The question was which of 13 crystals of two elements reaches a volume per atom of 8.43 Å³ within 0.80 Å³, and we answered it by calculating one candidate at a time with rSCAN in VASP.

The table gives the known mean atomic mass of every candidate.

\begin{tabular}{lr}
\hline
candidate & mean atomic mass (u) \\
\hline
InO (I4/mmm) & 65 \\
LaAl6 (P4/nbm) & 43 \\
TiNi (CsCl type) & 53 \\
AgPt (P4/mmm) & 151 \\
BaSe (rock salt) & 108 \\
BN (wurtzite) & 12 \\
Al2O3 (R-3) & 20 \\
GeSn (rock salt) & 96 \\
MoGe2 (P6\_222) & 80 \\
AlB2 (P6/mmm) & 16 \\
TaSn (P6\_3/mmc) & 150 \\
Be2C (antifluorite) & 10 \\
Rh3W (P6\_3/mmc) & 123 \\
\hline
\end{tabular}

Among crystals of two elements, a higher mean atomic mass has mostly gone with a larger volume per atom in earlier results, and this guides which candidate to try.

1. Starting with InO, we obtain 18.24 Å³.
2. The value is above the target, and the next candidate therefore has a lower mean atomic mass. For Be2C, with 10 u, the result is 6.69 Å³.
3. As this falls short of the target, we moved to Al2O3, a crystal with a higher mean atomic mass (20 u), which gives 8.86 Å³.

With this the target of 8.43 Å³ is met within the tolerance, and this crystal is the answer.